### A search through crystals of space group P-6m2 that contain tin for a wanted value of density

Calculations with PBE in VASP, one candidate at a time, are used to find which of 12 crystals of space group P-6m2 that contain tin has a density of 8.09 g/cm³, within 0.20 g/cm³. For each candidate, the mean atomic mass is known in advance. It is listed here.

```
candidate     mean atomic mass (u)
MgIn2SnO6                     46.9
Cu2SnBi                      113.7
In2CdSnO6                     55.7
MgSnN2                        42.8
Au2SnBi                      180.4
Fe3Mo3Sn2                     86.6
Na2SnPbO4                     54.5
YMn6SiGe2Sn3                  72.9
Cs4SnPI3                     118.0
Ag2SnBi                      135.9
Cr3Fe3Sn2                     70.1
Li2Y2MgSn                     55.8
```

Earlier calculations on crystals of space group P-6m2 that contain tin show that the density mostly increases with the mean atomic mass. This rule, which we apply only to crystals of space group P-6m2 that contain tin, guides the choice.

The first candidate is Ag2SnBi, and its density comes out as 9.31 g/cm³.

This is too high, so we turn to a crystal with a lower mean atomic mass: Cu2SnBi, with 113.7 u. It gives 9.09 g/cm³.

Too high. We therefore choose Fe3Mo3Sn2, whose mean atomic mass is lower (86.6 u), and find 9.01 g/cm³.

The result is above the target. The next candidate should have a lower mean atomic mass, so we take Cr3Fe3Sn2 (70.1 u) and obtain 8.18 g/cm³.

The result fits the target of 8.09 g/cm³, so this is the crystal we wanted. In all, the search took four runs.